The minimum direct gap of HfO2 (I4_1/amd) depends on the thickness of a film with (001) faces. Runs with PBE in GPAW are used to find where it comes to 3.61 eV, within 0.01 eV. Runs can only be done at 5.3, 7.9, 10.6 and 13.2 Å. Nothing in between is available.

Starting at 7.9 Å, the calculation returns 3.76 eV. The first value lies above the target. Which way to move is not yet known, so a second run follows at 5.3 Å, with 3.89 eV. Moving in the opposite direction, to 10.6 Å, gives 3.65 eV. The last step went the right way but not far enough, so the next run is at 13.2 Å. It gives 3.61 eV. That is close enough to the target of 3.61 eV, so the search stops here after four runs.

All runs from this section appear below in the order of calculation.

| thickness (Å) | minimum direct gap (eV) |
|---|---|
| 7.9 | 3.76 |
| 5.3 | 3.89 |
| 10.6 | 3.65 |
| 13.2 | 3.61 |